Search over 11 crystals of two elements for a transverse speed of sound of 3.06 km/s, within 0.10 km/s. Method: HSE06. Program: the unnamed code. One candidate per run.

Earlier calculations give the volume per atom of each candidate:

| candidate | structure | volume per atom (Å³) |
|---|---|---|
| ScN | zinc blende | 14.4 |
| FeSi2 | P4/mmm | 12.0 |
| Rb2O | antifluorite | 25.9 |
| WSi2 | I4/mmm | 13.4 |
| Al2Ru | Fddd | 13.6 |
| VMo | CsCl type | 14.1 |
| NiB | Cmcm | 7.8 |
| Ni2Mo | Immm | 11.9 |
| Ga2Ru | P4/mmm | 16.7 |
| MgSe | rock salt | 20.4 |
| NbO2 | I4_1/a | 11.6 |

For crystals of two elements, earlier results indicate that the transverse speed of sound is mostly lower where the volume per atom is larger. The search uses this to decide which candidate to try.

Run 1 is Al2Ru. Its transverse speed of sound comes out as 4.39 km/s. That is too high. So the next candidate has a larger volume per atom: Ga2Ru, with 16.7 Å³. It gives 3.08 km/s. This is the crystal searched for. The search ends.